MACE calculations with MACE-MPA-0 guide the search. The target is a volume per atom of 15.281 Å³ for Ti2SiGe (Pmmm), within 0.010 Å³. We vary the strain along [001] under uniaxial stress. Only a fixed set of settings is available: -3, -2, -1 and 0 %.

We start at −1 %. The result is 15.367 Å³. Physics points the way here: stretching a crystal usually gives it more volume. With the value too high, we pick −2 %. The result is 15.284 Å³. This lies within the tolerance of the target, so the search ends.